**SiO2 (P6_222): finding the biaxial strain in the (0001) plane that gives the wanted band gap**

This page records a search for the biaxial strain in the (0001) plane that brings the band gap of SiO2 (P6_222) to 5.517 eV (tolerance 0.010 eV), using PBE in GPAW. I have 0, +1, +2 and +3 % to choose from when setting up runs, and nothing in between.

At +2 % the result is 5.486 eV. Since the result is too low and I could not yet tell which way to move, I tried +1 %: 5.542 eV. Between +1 % and +2 % there is no further setting to try, and neither result is close enough to 5.517 eV. The nearer of the two is +1 %, at 5.542 eV. If the result changed linearly between them, the target would be reached near +1.4 %.